We search 15 films with (101) faces for a work function of 5.4 eV, within 0.1 eV. The calculations use PBEsol in Quantum ESPRESSO. One candidate is done at a time. Earlier calculations give the mean nearest-neighbour distance of each candidate:

\begin{tabular}{lrrr}
\hline
candidate & crystal structure & film & mean nearest-neighbour distance (Å) \\
\hline
Zr2Rh(101) & I4/mcm & 4.2 Å & 2.542 \\
CuO(101) & – & 8 Å, O at the surface & 1.855 \\
Cr2In(101) & I4/mmm & 8.6 Å & 2.359 \\
CoNiSi4(101) & P4/mmm & 9.2 Å & 2.288 \\
TaP4(101) & P4/mmm & 5.4 Å & 2.276 \\
Zr2Si(101) & I4/mcm & 10.3 Å & 2.713 \\
Fe2B(101) & I4/mcm & 6.4 Å & 2.049 \\
Na2Au(101) & I4/mcm & 6.6 Å & 2.883 \\
In2Ag(101) & I4/mcm & 6.5 Å & 2.823 \\
Al4CuRh(101) & – & 8 Å, Rh at the surface & 2.446 \\
BaMn2SbP(101) & – & 7 Å, Sb at the surface & 2.479 \\
BaCr2As2(101) & I4/mmm & 3.8 Å & 2.580 \\
LaMn2Si2(101) & I4/mmm & 3.7 Å & 2.472 \\
Ta2Mo5(101) & I4/mmm & 9.4 Å & 2.623 \\
BaRu2P2(101) & I4/mmm & 7.6 Å & 2.494 \\
\hline
\end{tabular}

In films with (101) faces, the work function is mostly smaller where the mean nearest-neighbour distance is larger. Earlier results show this, and we use it to choose. The search begins with LaMn2Si2(101), whose work function is 4.7 eV. The result is below the target. So the next pick is TaP4(101), with a smaller mean nearest-neighbour distance of 2.276 Å. It gives 4.7 eV. Too low. Next comes a crystal with a smaller mean nearest-neighbour distance, Fe2B(101) (2.049 Å). Result: 4.4 eV. The result for Fe2B(101) moved away from the target. This goes against the rule of thumb. So the mean nearest-neighbour distance is not all that counts. The search goes on. Since the result is too low, the next candidate has a smaller mean nearest-neighbour distance. This is CuO(101), with 1.855 Å. Its result: 5.4 eV. CuO(101) gives 5.4 eV. This meets the target of 5.4 eV. The search took four runs.